At which pressure does the effective hole mass of HfSnO4 (P-4m2) come to 1.406 mₑ, within 0.009 mₑ? We settle this by calculations with MS2 in GPAW 26.7.0. Calculations are available only at the following settings: 0, 3, 6, 9 and 12 GPa.

We begin at 0 GPa and obtain 1.509 mₑ. Starting at the limit of the range, the first run gave too high a value. The remaining settings all lie on one side of it. Of these, 3 GPa comes next. Its run gives 1.464 mₑ. A straight line through the last two runs reaches the target at about 6.9 GPa. The nearest available setting is 6 GPa, which gives 1.412 mₑ. That is close enough to the target of 1.406 mₑ, and the search stops.